Aim: find among 13 crystals that contain silicon one whose band gap is 1.41 eV, within 0.20 eV. Candidates are run one by one with PBE+D3(BJ) in Quantum ESPRESSO. These runs used structures relaxed previously with PBEsol.

The mean atomic mass is available for all the candidates, as follows.

```
candidate	structure	mean atomic mass (u)
CdCuSi	Fmmm	68
SiGeO4	P-42_1m	27
Mg3ZnSi4As8	P1	53
SiO2	P6_222	20
SiO2	I4_1/amd	20
SiO2	P3_121	20
SiO2	P1	20
SiO2	P3_221	20
SiO2	rutile	20
InSi	wurtzite	71
Mg3ZnSi4N8	P1	23
Mg2SiO4	spinel	20
SiGe2SnO8	C2	35
```

As a guide: in earlier results for crystals that contain silicon, a higher mean atomic mass usually came with a smaller band gap.

First up is InSi, which gives 0.00 eV. Below target, hence a candidate with a lower mean atomic mass: Mg3ZnSi4As8, with 53 u, giving 1.12 eV. Too low. Moving to a lower mean atomic mass, we try SiGe2SnO8 (35 u), which gives 3.01 eV. Stopping here. The target was 1.41 eV, and the results together with the guiding rule put the mean atomic mass between 35 u and 53 u. No candidate still to be tried falls within that window. The nearest we got was Mg3ZnSi4As8's value of 1.12 eV.